Screening crystals of three elements by effective electron mass

Aim: among 8 crystals of three elements, find one with an effective electron mass of 0.8 mₑ, within 0.1 mₑ. Candidates are calculated one by one with vdW-DF-cx in VASP 6.6.1. The structures used here were relaxed in advance at the PBE level. From earlier calculations, the candidates have the following values of minimum direct gap.

| candidate | minimum direct gap (eV) |
|---|---|
| MgZnO2 (Cm) | 1.9 |
| MgGeO2 (C2/m) | 2.7 |
| ScGaO3 (R32) | 3.7 |
| Zn4BeTe5 (I-4m2) | 1.3 |
| HfSiC2 (P6_3mc) | 1.1 |
| Zn3Te2Se (Cmc2_1) | 0.9 |
| Zn4BeS5 (I-4m2) | 2.3 |
| Zr3HfO8 (Amm2) | 4.2 |

In earlier results for crystals of three elements, the effective electron mass was mostly larger where the minimum direct gap was larger. This rule, limited to crystals of three elements, informs the selection.

The search starts with MgZnO2, whose effective electron mass comes out at 0.3 mₑ. Too low. The next candidate should have a larger minimum direct gap, so Zr3HfO8 (4.2 eV) is tried. It gives 0.8 mₑ. Having found the crystal that meets the target, the search stops after two runs.